For Ga4As3P (P3m1) we set out to find the pressure at which its change in volume per atom reaches -2.357 %, within 0.300 %, by calculation with PET-OMat-S in UPET. Only the settings 1.5, 3, 4.5 and 6 GPa were available for runs, and no values between them have been computed.

We began at 6 GPa and obtained -7.657 %. After the first run, made at an extreme of the range, came out too low, the direction of the search was fixed, and the following run at 4.5 GPa produced -6.037 %. Drawing a straight line through the two most recent results puts the target near 1.1 GPa. We therefore chose 1.5 GPa, which is as close as the settings allow, and found -2.191 %. Since this is within the tolerance, the search was complete.

The table below lists all runs described so far, in the order in which they were made.

| pressure (GPa) | change in volume (%) |
|---|---|
| 6 | -7.657 |
| 4.5 | -6.037 |
| 1.5 | -2.191 |